PBEsol calculations in ABINIT locate the biaxial strain in the (0001) plane that gives AlInO3 (R3m) a density of 5.86 g/cm³, within 0.02 g/cm³. The available runs cover -2.4, -1.2, 0, +1.2 and +2.4 % and no settings in between.

The first run, at 0 %, gives 5.78 g/cm³.
The current result is too low, and stretching a crystal usually lowers its density. The search therefore tries -2.4 % next and obtains 5.95 g/cm³.
The linear estimate from the last two runs puts the target near -1.1 %. We run the closest setting, -1.2 %, and get 5.86 g/cm³.
That meets the target of 5.86 g/cm³ within the tolerance, and the search stops.